# On the choice of share of S replaced by Se that gives SnS2 (R-3m) a desired band gap

The question here is at which share of S replaced by Se the band gap of SnS2 (R-3m) reaches 1.723 eV, within 0.040 eV, and calculations with r2SCAN+D3(BJ) in VASP 6.6.1 are used to answer it. Runs are possible at no settings other than 0, 33.3, 66.7, 91.7 and 100 %, so the question can be answered only to within the spacing of this set.

The search opens with a run at 33.3 %, which gives 1.100 eV.
Being too low, this calls for a change of setting, but its direction cannot be told from one run. A second run at 91.7 % gives 0.952 eV.
Going the other way, since the last step led away from the target, we try 0 % and obtain 1.707 eV.
The result falls within the tolerance of the target, and the search is complete after three runs.